I looked for a crystal among 12 crystals of space group P4/mmm with a mean nearest-neighbour distance of 3.051 Å, give or take 0.050 Å. Each candidate was calculated in turn with PBE in SIESTA 5.4.2.

Known mean atomic mass of the candidates:

```
candidate  mean atomic mass (u)
SrSn2PbO6                    63
Ca2TiNbO6                    32
Fe3Pd2Pt                     96
Cs2BrCl                      95
KYSn2O6                      46
Ca2TiRuO6                    33
Cs2SnPbI6                   135
ScVPb2O6                     61
Ca2Cd2SO3                    48
Au2BrCl                     127
InAu                        156
GaNi6Ge                      62
```

The choice follows a trend seen earlier among crystals of space group P4/mmm, where a higher mean atomic mass mostly goes with a larger mean nearest-neighbour distance.

The search starts at SrSn2PbO6, whose mean nearest-neighbour distance is 2.243 Å. Below the target, so I went to a higher mean atomic mass. Au2BrCl (127 u) gives 3.003 Å. This crystal fits the target within the tolerance, and I stopped the search after two runs.